**A target ionisation energy among films that contain zinc**

The aim is to find, among 10 films that contain zinc, a crystal whose ionisation energy is 6.1 eV within 0.1 eV. We calculate one candidate after another, using LDA in SIESTA. For each candidate, the mean nearest-neighbour distance is available from previous calculations and is listed below.

<table>
<tr><th>candidate</th><th>crystal structure</th><th>film</th><th>mean nearest-neighbour distance (Å)</th></tr>
<tr><td>ZnSe(11-20)</td><td>wurtzite</td><td>4.0 Å</td><td>2.37</td></tr>
<tr><td>ZnSnSb2(11-20)</td><td>R3m</td><td>4.4 Å</td><td>2.66</td></tr>
<tr><td>ZnF2(001)</td><td>rutile</td><td>7.8 Å</td><td>1.91</td></tr>
<tr><td>Zn2TeSe(11-20)</td><td>R3m</td><td>8.3 Å</td><td>2.46</td></tr>
<tr><td>BaZnAsF(100)</td><td>P4/nmm</td><td>8.4 Å</td><td>2.49</td></tr>
<tr><td>ZnTe(110)</td><td>zinc blende</td><td>8.7 Å</td><td>2.59</td></tr>
<tr><td>Mg3Zn2O5(110)</td><td>–</td><td>7 Å, Zn at the surface</td><td>2.04</td></tr>
<tr><td>ZnSiSb2(11-20)</td><td>P3m1</td><td>8.6 Å</td><td>2.56</td></tr>
<tr><td>Zn3Cd2F10(001)</td><td>–</td><td>8 Å, Cd at the surface</td><td>2.01</td></tr>
<tr><td>MgZnSe2(10-10)</td><td>P6_3mc</td><td>7.2 Å</td><td>2.43</td></tr>
</table>

Within films that contain zinc, earlier results show the mean nearest-neighbour distances and ionisation energies mostly moving in opposite directions, with a larger mean nearest-neighbour distance usually meaning a lower ionisation energy. This is what guides our choice.

The first candidate is Zn2TeSe(11-20), and its ionisation energy comes out as 5.7 eV.

Too low, so we move to a smaller mean nearest-neighbour distance and try ZnSe(11-20) (2.37 Å). Its result is 6.2 eV.

This is the crystal we were looking for, and the search ends here.